The aim was to find the biaxial strain in the (001) plane that brings the volume per atom of Cu2PdSn (P2_1/m) to 14.62 Å³, within 0.01 Å³. The calculations used PBEsol in VASP. Runs can be performed at -1, -0.5, 0, +0.5 and +1 %, and at no other setting.

At −1 %, the first calculation gave 14.39 Å³.

So far the result is too low. It is known that stretching a crystal usually gives it more volume. The search therefore moves to −0.5 %. There the value is 14.44 Å³.

A linear estimate from the last two runs places the target near +1.30 %. We used the nearest available setting, +1 %, and obtained 14.62 Å³.

This meets the tolerance. In total, the search required three runs.